Dependence of the maximum zone-centre phonon frequency without LO shift of AlIr (CsCl type) on biaxial strain in the (001) plane

To locate the biaxial strain in the (001) plane that brings the maximum zone-centre phonon frequency without LO shift of AlIr (CsCl type) to 298.6 cm⁻¹ (tolerance 0.5 cm⁻¹), we carried out a series of PBEsol calculations with the unnamed plane-wave code. Calculations are available only at the following settings: -1.5, -1, -0.5 and 0 %.

An initial calculation at -1.5 % yields 302.1 cm⁻¹. A value above the target at the limiting setting restricted the search to the settings on the opposite side. Accordingly, -0.5 % was chosen for the second run, and it gave 296.5 cm⁻¹. The straight line through the last two points meets the target at roughly -0.88 %. We therefore ran -1 %, the nearest available setting, and obtained 298.8 cm⁻¹. This lies within the tolerance of the target value, and the search therefore stops here.

All of the calculations discussed in this section are listed below in the order of execution.

| strain (%) | max. phonon at Γ, no LO shift (cm⁻¹) |
|---|---|
| -1.5 | 302.1 |
| -0.5 | 296.5 |
| -1 | 298.8 |